The target is a maximum zone-centre phonon frequency without LO shift of 1077 cm⁻¹ ± 2 cm⁻¹ for Si2SnO6 (C2/c). The biaxial strain in the (100) plane is varied, and each setting is evaluated with PBEsol in VASP 6.6.1. No settings other than -1, -0.5, 0, +0.5 and +1 % are accessible in the calculations.

At 0 %, the first calculation yielded 1095 cm⁻¹. A value above the target was obtained, and one run alone gives no direction, so -0.5 % was tried next, with the result 1103 cm⁻¹.

Joining the last two results by a straight line puts the target at roughly +1.12 %. At +1 %, the nearest available setting, the result was 1078 cm⁻¹. With this result inside the tolerance, the search was concluded after three runs.